Find the pressure that brings the volume per atom of GaBP2 (P3m1) to 14.817 Å³ within 0.040 Å³. Calculations use PBEsol in VASP. The runs are restricted to 0, 1.5, 3 and 6 GPa, and no other settings are available.

A first calculation at 0 GPa yields 15.561 Å³.

The current result is too high. Given that pressure lowers the volume per atom, 1.5 GPa is the sensible next choice, and it yields 15.357 Å³.

A straight line through the last two runs reaches the target at about 5.5 GPa. The nearest available setting is 6 GPa, which gives 14.815 Å³.

That is close enough to the target, so we stop here.